I ran PET-MAD-S 1.6 in UPET 0.3.1 to find the share of Ta replaced by W at which Ta (bcc) reaches a density of 18.6 g/cm³. The tolerance was 0.1 g/cm³. I can only run it at 0, 25, 50, 75 and 100 %.

I started at 25 %. That gives 17.3 g/cm³.

This is too low. I needed a second point to see the direction. At 75 % I get 18.6 g/cm³.

That result meets the target within the tolerance. No further runs are needed.